Here I looked for the biaxial strain in the (0001) plane that gives SiC (P-6m2) a volume per atom of 14.36 Å³, allowing a deviation of 0.04 Å³. All runs used rev-vdW-DF2 in Quantum ESPRESSO 7.5. Keep in mind that we can only run the calculations at 0, +1.2, +2.4 and +3.6 %, so the answer has to be one of those settings.

I started at 0 %, which gives 13.79 Å³. The current result is too low, and stretching a crystal usually gives it more volume. Putting those two together, the next setting to try was +2.4 %. It gave 14.37 Å³. Since this is within the tolerance, the search is finished, with two runs in total.